**Finding the pressure that gives Zn3GaInO6 (R3m) the wanted density**

We look for the pressure at which Zn3GaInO6 (R3m) has a density of 6.4 g/cm³, within 0.1 g/cm³, and run SevenNet-l3i5 calculations in SevenNet to find it. We pick the answer from 0, 5, 10 and 15 GPa, because those are the only settings we can run.

Our first run uses 0 GPa and returns 5.9 g/cm³.

With the value too low, we turn to 10 GPa, because pressure raises the density. This run gives 6.2 g/cm³.

Fitting a straight line to the last two runs puts the target near 16.7 GPa. We take 15 GPa, the closest setting, which yields 6.4 g/cm³.

That is within the tolerance, so no further runs are needed.